**Looking among films with (11-20) faces that contain phosphorus for a set ionisation energy**

One at a time, 10 films with (11-20) faces that contain phosphorus are calculated with HSE06 in VASP until one has an ionisation energy of 5.429 eV, within 0.060 eV. Crystal structures were relaxed with PBEsol before these calculations. From earlier calculations, the candidates have the following values of band gap.

| candidate | crystal structure | film | band gap (eV) |
|---|---|---|---|
| GaInAsP(11-20) | R3m | 6.1 Å | 0.9 |
| AlGaSbP(11-20) | P3m1 | 4.1 Å | 2.3 |
| MgZnPI(11-20) | P3m1 | 4.3 Å | 3.1 |
| AlBP2(11-20) | R3m | 5.3 Å | 1.1 |
| SrCd2SbP(11-20) | – | 9 Å, P at the surface | 1.1 |
| Al4AsP3(11-20) | R3m | 3.9 Å | 2.9 |
| ScInPN(11-20) | R3m | 7.5 Å | 2.0 |
| AlGaInP3(11-20) | P3m1 | 5.9 Å | 1.2 |
| AsP(11-20) | – | 9 Å, As at the surface | 0.6 |
| Al2PN(11-20) | P3m1 | 3.5 Å | 3.5 |

For films with (11-20) faces that contain phosphorus, earlier results link a larger band gap with a higher ionisation energy in most cases. That trend steers the choice of candidate.

The search starts with Al4AsP3(11-20), whose ionisation energy comes out at 6.424 eV.

Too high. The next candidate should have a smaller band gap, so AlGaInP3(11-20) (1.2 eV) is tried. It gives 5.889 eV.

Above the target, so the search moves to a smaller band gap. AsP(11-20), with 0.6 eV, gives 5.252 eV.

A straight line through the last two results puts the target at a band gap of about 0.8 eV. Of those left, GaInAsP(11-20) comes nearest (0.9 eV) and gives 5.466 eV.

This is the crystal that was looked for, so the search ends here.